This memo describes a search for the biaxial strain in the (0001) plane at which Ga7InTe3Se5 (P3m1) has a volume per atom of 27.055 Å³, within 0.100 Å³. Each run is a calculation with rev-vdW-DF2 in VASP. Calculations can be run only at the following settings: -3, -1.5, 0, +1.5 and +3 %.

We start at 0 %, which gives 27.643 Å³.

The value so far is too high. Since stretching a crystal usually gives it more volume, the next run moves to -1.5 %, which gives 27.085 Å³. At -1.5 %, the result is 27.085 Å³, which meets the target. The search took two runs.